Using r2SCAN in VASP, we calculate the mean nearest-neighbour distance of 10 crystals that contain lithium one by one until a value of 2.97 Å, within 0.04 Å, is found.

The mean atomic mass of each candidate is already known and is listed below.

| candidate | structure | mean atomic mass (u) |
|---|---|---|
| Li3Sb | Fm-3m | 35.65 |
| Li2TaNbO6 | Pmm2 | 38.37 |
| LiAl2AgO4 | P-6m2 | 29.10 |
| LiSbO3 | R-3 | 35.34 |
| Li2AlGaTe2Se2 | P1 | 65.47 |
| LiAg2Sn | P4/mmm | 85.35 |
| Li2AgSbBr6 | Fm-3m | 72.29 |
| Li2TlSe2 | I4/mmm | 75.24 |
| LiTaSe3 | R-3c | 84.96 |
| LiMoC2 | R-3m | 31.73 |

Among crystals that contain lithium, a higher mean atomic mass has mostly gone together with a larger mean nearest-neighbour distance in earlier results, and the choice of candidates is guided by this.

We start with Li2AlGaTe2Se2, which gives 2.51 Å. Because this is too low, the search moves to LiTaSe3, a crystal with a higher mean atomic mass of 84.96 u. Its result is 2.53 Å. Since the result is too low, the next candidate should have a higher mean atomic mass. We choose LiAg2Sn, with 85.35 u, and obtain 2.94 Å. This crystal is therefore the one that was sought, and the search ends after three runs.